Finding the biaxial strain in the (0001) plane that gives W3MoSe8 (P-6m2) the wanted minimum direct gap

The aim is to locate the biaxial strain in the (0001) plane for which W3MoSe8 (P-6m2) has a minimum direct gap of 1.337 eV, accurate to 0.010 eV, and Quantum ESPRESSO calculations at the rVV10 level serve this purpose. The crystal structures used here had previously been relaxed with PBE+D3(BJ). Because runs can be performed only at -1, -0.5, 0, +0.5 and +1 %, the discussion that follows is confined to these settings.

The search begins at 0 %, where the result is 1.288 eV.

The first value undershoots, and to learn which way to proceed a run at +1 % is added, which gives 1.191 eV.

Linear estimation from the two most recent results places the target near −0.51 %. The closest setting on offer is −0.5 %, where the result is 1.340 eV.

As this result falls within the tolerance around the target of 1.337 eV, the search stopped at this point.

The following table gathers all of the runs just described, kept in their original sequence.

| strain (%) | minimum direct gap (eV) |
|---|---|
| 0 | 1.288 |
| 1 | 1.191 |
| −0.5 | 1.340 |